Dependence of the lattice parameter b of Li2TaNbO6 (Amm2) on the share of Li replaced by Na

The question here is which share of Li replaced by Na gives Li2TaNbO6 (Amm2) a lattice parameter b of 6.9518 Å, within 0.0300 Å. It is answered by a series of PBE calculations in VASP 6.6.1. Calculations are available only at the settings 0, 25, 50, 75 and 100 %.

The first run, at 0 %, gives 6.6355 Å. The result of the first run, made at an end of the range, is too low. Only settings on one side are left, and 25 % comes next, giving 6.8779 Å.

A further step in the same direction is needed, as the target was not yet reached. At 75 %, the result is 7.0907 Å. From the last two runs, a linear estimate puts the target at roughly 42 %. At 50 %, the nearest setting available, the result is 7.0293 Å. No available setting meets the tolerance. The settings 25 % and 50 % are neighbours, and the target of 6.9518 Å lies between their results, but neither result is close enough. The closer of the two is 25 %, with 6.8779 Å. A straight line between the two results reaches the target at about 37 %.